Setting the share of Ga replaced by In to get the target formation energy for Ga6As5P (Cm)

My goal was a formation energy of -0.405 eV/atom for Ga6As5P (Cm), within 0.004 eV/atom, by adjusting the share of Ga replaced by In. I did the calculations in VASP at the r2SCAN level. I can't choose the setting freely. The runs can be done at 0, 16.7, 50, 83.3 and 100 % and at no other values.

I began with 100 %, which gave -0.387 eV/atom.

The value from my first run was too high, and that run had used the last setting available in that direction. That left one side only, so I tried 50 % and got -0.404 eV/atom.

With -0.404 eV/atom at 50 %, the target of -0.405 eV/atom is met. Altogether that was two runs.